The question here is at which biaxial strain in its plane the ionisation energy of ZrHf2S6 (single layer) reaches 6.452 eV, within 0.020 eV. Calculations with PBEsol in VASP answer it. One thing to be aware of is that the setting cannot be varied freely. Runs are possible at -2, -1, 0, +1 and +2 % and at no other values.

I started at 0 %, which gives 6.315 eV. This is below the target. With only one point it is not clear in which direction to move, so I tried +2 % next, which gives 6.459 eV. Since this is within the tolerance, the search is finished, with two runs in total. To hit 6.452 eV exactly, interpolation between the runs suggests a setting near +1.90 %.